# A crystal with a chosen band gap among crystals of space group C2

Using PBEsol in VASP 6.6.1, the band gap was calculated for one candidate at a time, to find which of 12 crystals of space group C2 reaches 2.60 eV, within 0.10 eV.

Previous calculations already provide the formation energy for all candidates. They are collected in the table.

```
candidate	formation energy (eV/atom)
Ga3In5P8	-0.061
In2Ag2Te3Se	-0.252
Mg2Cd2Te3Se	-0.663
Mg4CdHg5Te10	-0.428
CdAg2SiSe2S2	-0.384
Ta3NbGa4O16	-2.508
Ge3Sn3N8	0.041
Al6Sb2AsP3	-0.345
Al3InHg2Te8	-0.313
LaScSi2O7	-3.274
Rb2GePbO4	-1.528
Ni2Pt2RhRu	0.024
```

Within crystals of space group C2, the formation energy and the band gap have mostly moved in opposite directions in earlier results: a higher formation energy, a smaller band gap. That helps decide where to look. The first candidate is Mg4CdHg5Te10, whose band gap comes out at 0.44 eV. That is too low, so a crystal with a lower formation energy comes next: Rb2GePbO4, with a formation energy of −1.528 eV/atom. It gives 2.63 eV. So this is the crystal we were after, and no further candidates need checking.